The aim is to find the strain along [1-100] under uniaxial stress that brings the density of ScGe2SbTe5 (P3m1) to 5.98 g/cm³ within 0.01 g/cm³. We calculate this with rev-vdW-DF2 in VASP. We compute this quantity only at -1, 0, +1 and +2 %.

The search begins at 0 %, which yields 6.01 g/cm³. So far the value is too high. The known trend that stretching a crystal usually lowers its density points toward +1 %, and the run there produces 5.98 g/cm³. This result lies within the tolerance, and the search ends.